The task was to determine the strain along [1-100] under uniaxial stress that brings the mean nearest-neighbour distance of NbCo2 (P6_3/mmc) to 2.483 Å within 0.001 Å. I used r2SCAN in VASP 6.6.1 for this. Only the settings 0, +0.8, +1.6 and +2.4 % can be run, and no values in between.

A first run at +2.4 % gave a value of 2.475 Å.

+1.6 % was tried next, because the first run, made at the end of the range of settings, gave a value that was too low and left candidates on one side only. It gave 2.479 Å.

Drawing a straight line through the last two results, one arrives at about +0.80 %. The closest setting available is +0.8 %, and it gave 2.483 Å.

With this result the target is met within the tolerance, after three runs.